Calculations with PBEsol in VASP 6.6.1 were used to establish the pressure at which Al4SbAsN2 (P3m1) attained a change in volume per atom of -14.48 %, with a tolerance of 0.50 %. The grid of settings comprised 5, 10, 15 and 20 GPa only.

The first run, at 5 GPa, gave -5.26 %.

The starting run was made at the end of the available range, and its value was too high. Only settings on one side were left, and 10 GPa was tried next. It gave -8.80 %.

From the last two points, a linear estimate put the target at roughly 18.0 GPa. The closest setting, 20 GPa, was used next and gave -14.26 %.

The value was within the tolerance, and the search was complete after three runs.